## Screening crystals that contain titanium for a target mean nearest-neighbour distance

Out of 10 crystals that contain titanium, I want one whose mean nearest-neighbour distance comes to 2.5473 Å within 0.0300 Å. The calculations use r2SCAN+rVV10 in the unnamed plane-wave code, and I do them for one candidate at a time.

I start from the mean atomic mass, which is available for all candidates:

| candidate | structure | mean atomic mass (u) |
|---|---|---|
| Zr2TiTe6 | C2/m | 110.7 |
| Ti2MoSe6 | C2/m | 73.9 |
| Ti2AlMo | Heusler | 54.7 |
| TiAl | P4/nmm | 37.4 |
| TiSi2 | Cmcm | 34.7 |
| Sr2ZrTiO6 | Amm2 | 41.0 |
| TiMnRh2 | Heusler | 77.2 |
| Ba2SrTi3O9 | P-3m1 | 43.3 |
| Ba2HfTiO6 | Fm-3m | 59.7 |
| Y2TiSiO7 | Cm | 33.3 |

Earlier results for crystals that contain titanium show that those with a higher mean atomic mass mostly have a larger mean nearest-neighbour distance. I used this to guide the choice.

Starting with Sr2ZrTiO6, I obtain a mean nearest-neighbour distance of 2.0713 Å.

Below the target, so next comes Ti2MoSe6, whose mean atomic mass is higher at 73.9 u. It gives 2.5296 Å.

This crystal meets the criterion, so I stopped after two runs.